The search covers 15 crystals of space group Imm2. The target is a lattice thermal conductivity at 300 K of 25.66 W/(m K) with a tolerance of 1.00 W/(m K), and each candidate is calculated singly with PET-OMAD-S in UPET.

Earlier calculations give the transverse speed of sound of each candidate. The values are listed below.

| candidate | transverse speed of sound (km/s) |
|---|---|
| AlIn2P3 | 2.83 |
| Al5Sb3As2 | 2.76 |
| In5Sb3As2 | 1.97 |
| AlIn2As3 | 2.31 |
| Al2InAs3 | 2.63 |
| ZnCdHgSe3 | 1.68 |
| Ga5SbAs4 | 2.60 |
| Si9Pb | 3.39 |
| ZnCdHgS3 | 1.89 |
| Si9Ge | 4.30 |
| AlIn2Sb3 | 2.07 |
| ZnCdHgTe3 | 1.54 |
| MgCd2S3 | 2.04 |
| Si9Sn | 3.85 |
| Cd2HgSeS2 | 1.57 |

Earlier results for crystals of space group Imm2 show that a higher transverse speed of sound mostly goes with a higher lattice thermal conductivity at 300 K. This trend guides the choice of candidates. The first candidate is Ga5SbAs4. Its lattice thermal conductivity at 300 K comes out as 17.67 W/(m K). The target lies above this value. The next crystal should have a higher transverse speed of sound, and Si9Pb, at 3.39 km/s, is chosen. Its result is 20.15 W/(m K). The result is below the target. Moving to a higher transverse speed of sound leads to Si9Sn, whose transverse speed of sound is 3.85 km/s. The calculation gives 26.00 W/(m K). This crystal is therefore the one sought, and the search ends.